Thickness of a film with (11-20) faces and the surface energy of AlP (wurtzite)

We seek the thickness of a film with (11-20) faces for which the calculated surface energy of AlP (wurtzite) equals 0.789 J/m² within 0.005 J/m². All runs use PBEsol in VASP. Runs can be carried out at 3.9, 7.7, 11.6 and 15.4 Å, and at no other setting.

We begin at 15.4 Å, which yields 0.899 J/m². An extreme setting was used first, and the value it produced is above the target. Because no setting lies further out, the search proceeds inward to 11.6 Å, which gives 0.898 J/m². The direction was right, but the value is still short of the target. A run further along, at 7.7 Å, gives 0.891 J/m². The last step went in the right direction but not far enough. The next run is at 3.9 Å, further on, and gives 0.790 J/m². The target is reached within the tolerance after four runs, and the search ends here.